Searching crystals of space group Pn-3m for a chosen formation energy

Among 10 crystals of space group Pn-3m, we look for a formation energy of -0.25 eV/atom, within 0.02 eV/atom. Calculations with PBE in VASP 6.6.1 handle one candidate at a time.

Each candidate's volume per atom is already known from past calculations. The table gathers them in one place.

| candidate | volume per atom (Å³) |
|---|---|
| Hg3As2 | 28.5 |
| Hg3Sb2 | 33.1 |
| Ga2FeCo3Mo2 | 12.8 |
| V2MnGa2Co3 | 11.9 |
| MnGa2Ni3W2 | 12.9 |
| Hg3Bi2 | 36.0 |
| Hg3P2 | 25.8 |
| V2CrGa2Co3 | 12.1 |
| V2Ga2FeRu3 | 13.2 |
| GeC2N4 | 23.5 |

The choice of candidates draws on a trend seen in crystals of space group Pn-3m. There, a larger volume per atom mostly goes with a higher formation energy.

The first candidate is Hg3Bi2. Its formation energy comes out at 0.22 eV/atom. This is above the target. A candidate with a smaller volume per atom should help, and Hg3P2 has one, at 25.8 Å³. Its result is 0.46 eV/atom. With Hg3P2, the value went the wrong way. The volume per atom clearly does not tell the whole story. We continue. With the value too high, the next candidate is V2CrGa2Co3, with a smaller volume per atom (12.1 Å³). It yields -0.26 eV/atom. The result falls within the tolerance. This is the crystal the search set out to find.